At which number of layers does the ionisation energy of PbI2 (P6_3mc) come to 6.10 eV, within 0.01 eV? I settle this with PBEsol+D3 calculations in GPAW. Before these calculations, I had relaxed the crystal structures with r2SCAN+D3(BJ). The protocol allows runs at 1, 2, 3 and 4 layers and at no other settings.

My first calculation is at 4 layers, with a result of 6.02 eV.

Because the starting setting was already at the edge of the range and its result was too low, the search can only move in one direction. I take 2 layers and obtain 6.11 eV.

The target of 6.10 eV is reached at 2 layers, with 6.11 eV. This concludes the search after two runs.